Problem: find the biaxial strain in the (001) plane for which the calculated volume per atom of Ga4As3P (Amm2) lies within 0.07 Å³ of 22.37 Å³. Method: PBEsol, in the unnamed code. Only the following settings are available for runs: -3, -1.5, 0, +1.5 and +3 %.

The first run, at 0 %, gives 21.98 Å³.

Because stretching a crystal usually gives it more volume, a result that is too low points toward +3 %. Running at +3 %, we obtain 22.68 Å³.

A straight line through the last two runs reaches the target at about +1.7 %. The nearest available setting is +1.5 %, which gives 22.34 Å³.

We have reached the target of 22.37 Å³ within the tolerance, which ends the search.

Here is the full list of runs from this exercise, kept in the order of calculation.

| strain (%) | volume per atom (Å³) |
|---|---|
| 0 | 21.98 |
| 3 | 22.68 |
| 1.5 | 22.34 |